## On the biaxial strain in the (001) plane required for a given in-plane stress of Y3Si6N11 (P4bm)

The aim was an in-plane stress of 1.590 GPa for Y3Si6N11 (P4bm), to within 0.400 GPa, by adjusting the biaxial strain in the (001) plane. The calculations used PBEsol in Quantum ESPRESSO 7.5. Calculations can only be run at the following settings: -1, -0.5, +0.5 and +1 %.

At -0.5 %, the calculation gives -1.860 GPa. Because more stretching needs more tensile stress, and the current value is too low, the appropriate next step is +0.5 %. The run there gives 1.806 GPa.

The result is within the tolerance, which ends the search after two runs. An interpolation between the runs places 1.590 GPa itself near +0.441 %.